Setting the lattice parameter a of CdO (zinc blende) by varying the share of Cd replaced by Y

At which share of Cd replaced by Y does the lattice parameter a of CdO (zinc blende) reach 5.125 Å, within 0.003 Å? Calculations with PBE in GPAW 26.7.0 answer this. Runs can only be done at 0, 6.25, 12.5 and 25 %. Nothing in between is available.

We start at 12.5 % and obtain 5.153 Å. This is too high, and a single run does not show which way to go. A second run at 25 % gives 5.183 Å. Joining the last two results by a straight line gives about 0.8 % for the target. At 0 %, the nearest setting, the result is 5.127 Å. This meets the tolerance, which ends the search after three runs.

The table lists all runs described above, in the order in which they were made.

<table>
<tr><th>share replaced (%)</th><th>a (Å)</th></tr>
<tr><td>12.5</td><td>5.153</td></tr>
<tr><td>25</td><td>5.183</td></tr>
<tr><td>0</td><td>5.127</td></tr>
</table>